We search 16 crystals of two elements for a maximum zone-centre phonon frequency without LO shift of 224.0 cm⁻¹, within 8.0 cm⁻¹. The calculations use PET-OMat-S in UPET 0.3.1. One candidate is done at a time. Known beforehand: the mean atomic mass of every candidate.

```
candidate             mean atomic mass (u)
In2Au (antifluorite)                   142
ScAu2 (I4/mmm)                         146
Cd2Ge (antifluorite)                    99
VGa2 (P6/mmm)                           63
In2S3 (R-3c)                            65
Zn2Pb (cubic Laves)                    113
Al3Ag2 (P-3m1)                          59
AgSn3 (I4/mmm)                         116
TaCu (CsCl type)                       122
AlAu5 (R32)                            169
Ta5Ag3 (C2/m)                          154
CaF2 (fluorite)                         26
ZnAu (Fd-3m)                           131
Zr3Hf (Cu3Au type)                     113
SiGe (zinc blende)                      50
MgTi (R-3m)                             36
```

Among crystals of two elements, earlier results link the two properties. When the mean atomic mass is higher, the maximum zone-centre phonon frequency without LO shift is mostly lower. The choice follows this.

1. Cd2Ge is calculated first. It gives 95.3 cm⁻¹.
2. The result is below the target. So the next pick is MgTi, with a lower mean atomic mass of 36 u. It gives 250.3 cm⁻¹.
3. A straight line through the last two results puts the target at a mean atomic mass of about 47 u. Of the candidates left, SiGe comes nearest, at 50 u. It gives 398.7 cm⁻¹.
4. With SiGe the result got worse, not better. So the mean atomic mass is not the whole story. The search continues. Since the result is too high, the next candidate has a higher mean atomic mass. This is VGa2, with 63 u. Its result: 224.2 cm⁻¹.

The result is within the tolerance. The search ends with this crystal.